We search 9 crystals of space group Cm that contain nitrogen for an estimated Vickers hardness of 11.94 GPa, within 0.30 GPa. One candidate is calculated at a time, with PET-MAD-S 1.6 in UPET. For each candidate, the formation energy is known from earlier calculations. The table shows these values.

```
candidate	formation energy (eV/atom)
Ga5AsP3N	-0.412
In6Sb2As2PN	-0.164
AlGa2In3N6	-0.498
Ga5AsPN3	-0.355
In4SbP2N	-0.150
Ga5AsN4	-0.441
Al3GaPN3	-0.981
In6AsN5	-0.045
Al2PN	-0.981
```

In earlier results for crystals of space group Cm that contain nitrogen, the formation energy and the estimated Vickers hardness mostly move in opposite directions. A higher formation energy points to a lower estimated Vickers hardness. This guides the search. First we calculate In6AsN5. The estimated Vickers hardness is 6.63 GPa. This is too low. So a crystal with a lower formation energy is next: AlGa2In3N6, with −0.498 eV/atom. It gives 11.98 GPa. This is the one that was looked for. The search stops after two runs.